We want the density of Al2Pt (antifluorite) to come to 8.004 g/cm³, give or take 0.009 g/cm³, by changing the biaxial strain in the (001) plane. Each run is a calculation with PBEsol in VASP 6.6.1. Only the following settings are available for runs: -1, 0, +1 and +2 %.

At 0 %, the starting point, the result is 8.071 g/cm³.

Here stretching a crystal usually lowers its density. With the value so far too high, that places the next run at +1 %, and the result there is 8.008 g/cm³. This result is close enough to the target of 8.004 g/cm³, and we stop here after two runs.